We want the biaxial strain in the (0001) plane at which the density of states near the Fermi level of Co3Pt2 (P-3m1) reaches 0.970 states/eV per atom, within 0.006 states/eV per atom. AM05 calculations in VASP answer this. The crystal structures come from an earlier relaxation with PBEsol. The runs exist for -1.5, -0.75, 0, +0.75 and +1.5 %, and for no other settings.

The first run, at 0 %, gives 0.988 states/eV per atom. Too high. To find the direction we need a second point. At +1.5 % the result is 1.065 states/eV per atom. Wrong direction. We switch to -1.5 % on the other side and get 0.935 states/eV per atom. The linear estimate from the last two runs is about -0.69 %. The nearest setting we can use is -0.75 %. The result is 0.957 states/eV per atom. No setting meets the target of 0.970 states/eV per atom. The settings -0.75 % and 0 % are neighbours, and the target lies between their results. Neither result falls within the tolerance. The closest is -0.75 %, with 0.957 states/eV per atom. A straight line between the two results reaches 0.970 states/eV per atom at about -0.44 %.